The aim is to identify, among 13 crystals that contain zinc, one with a band gap of 1.9 eV within 0.1 eV. The candidates are calculated one after the other with PBE in Quantum ESPRESSO 7.5. The structures used here had previously been relaxed with PBEsol. The table below lists the known mean atomic mass of each candidate.

| candidate | structure | mean atomic mass (u) |
|---|---|---|
| CaZn2P2 | P-3m1 | 46.56 |
| HfZn2SiO6 | R3 | 43.33 |
| ZnCdTe2 | P-4m2 | 108.25 |
| ZnHgSe2 | P3m1 | 105.98 |
| Mg3ZnSi4O12 | C2 | 22.13 |
| ZnPtF6 | R-3m | 46.81 |
| ZnCd5S6 | R3 | 68.32 |
| ZnO | P4_2/mnm | 40.69 |
| Zn4SeS3 | Pm | 54.58 |
| ZnSiO3 | R32 | 28.29 |
| Ti3TaZn2Si2 | Fmm2 | 63.94 |
| Zn6CdHgS8 | P3m1 | 60.11 |
| ZrZn2SiO6 | R3 | 34.61 |

Earlier results for crystals that contain zinc show that those with a higher mean atomic mass mostly have a smaller band gap. This is used to guide the choice of candidates.

A value of 0.0 eV results for Ti3TaZn2Si2, the first candidate. To raise the result, a crystal with a lower mean atomic mass is required, and ZnSiO3, with 28.29 u, is selected. It gives 3.3 eV. If the last two results are joined by a straight line, the target corresponds to a mean atomic mass of about 43.41 u. Among the remaining crystals, HfZn2SiO6, at 43.33 u, lies nearest. It yields 3.6 eV. For HfZn2SiO6, the result departs from the target instead of approaching it. The mean atomic mass therefore cannot be the sole guide, and the search goes on. A crystal with a higher mean atomic mass is needed because the last value is too high. The choice falls on Zn6CdHgS8 (mean atomic mass 60.11 u), which gives 0.9 eV. A straight line through the last two points meets the target at a mean atomic mass of about 53.90 u. The candidate nearest to this among those left is Zn4SeS3 (54.58 u), which gives 1.9 eV. Since this value lies within the tolerance, the crystal is identified as the one that was sought, five runs having been made in all.